# Which of the films with (010) faces has the wanted ionisation energy

Which of 10 films with (010) faces has an ionisation energy of 6.2 eV, within 0.1 eV? The ionisation energy is calculated with TASK in VASP 6.6.1, one candidate at a time. The crystal structures were relaxed beforehand with HSE06.

The band gap of every candidate has been calculated before. These values appear in the table.

| candidate | crystal structure | film | band gap (eV) |
|---|---|---|---|
| Al4Sb2AsP(010) | Cm | 10.4 Å | 1.4 |
| GaHO2(010) | Pnma | 7.4 Å | 4.4 |
| MgSn2Pb2Se5(010) | Imm2 | 12.0 Å | 1.6 |
| Mg2CdSe3(010) | Cc | 6.3 Å | 3.8 |
| InAlN2(010) | Pna2_1 | 10.0 Å | 2.4 |
| Al4GaAsP4(010) | Cm | 3.9 Å | 3.1 |
| Sr2MgSb2(010) | Cmc2_1 | 8.8 Å | 1.9 |
| Cd4HgTe4Se(010) | Imm2 | 11.4 Å | 1.6 |
| NbAlO4(010) | P2_12_12 | 7.4 Å | 3.4 |
| CdGeN2(010) | Pna2_1 | 13.7 Å | 2.0 |

The choice is guided by earlier results. For films with (010) faces, a larger band gap mostly means a higher ionisation energy.

The search begins with CdGeN2(010). The result is 5.6 eV. Too low. Next comes InAlN2(010), whose band gap is larger at 2.4 eV. Its result is 5.5 eV. With InAlN2(010), the value went the wrong way. The band gap alone does not decide the outcome. We go on. Since the result is too low, the next choice is Al4GaAsP4(010), with a larger band gap of 3.1 eV. The calculation gives 6.2 eV. Its result lies within the tolerance of the target value, 6.2 eV. This crystal is the one sought.